Finding the share of In replaced by Ga that gives In4SbP3 (P-43m) a chosen estimated Vickers hardness

Using PBE in VASP 6.6.1, we look for the share of In replaced by Ga that brings the estimated Vickers hardness of In4SbP3 (P-43m) to 5.6 GPa, within 0.1 GPa. The answer has to come from a fixed set of settings, because runs are possible only at 0, 25, 50 and 75 %.

We start with 0 % and obtain 3.9 GPa. Our first choice is the setting at one end of the range, and the result is too low. Only one side is left to search. We continue with 25 %, which gives 4.4 GPa. We fit a straight line to the last two runs and read off about 85 %. The run at 75 %, nearest to that, gives 5.6 GPa. This is within the tolerance, so the search stops here.